The aim here is to find the biaxial strain in its plane at which CuTe (single layer) has a maximum zone-centre phonon frequency without LO shift of 200.3 cm⁻¹, give or take 1.0 cm⁻¹. Each run uses PBE in GPAW. For this, the options are 0, +1.5, +3 and +4.5 %, with nothing outside that list.

The search opens with a run at +3 %. The result is 177.4 cm⁻¹.

The value is too low so far. One run is not enough to tell which direction helps, so we try 0 % next, which gives 199.7 cm⁻¹. That falls within tolerance, which finishes the search in two runs.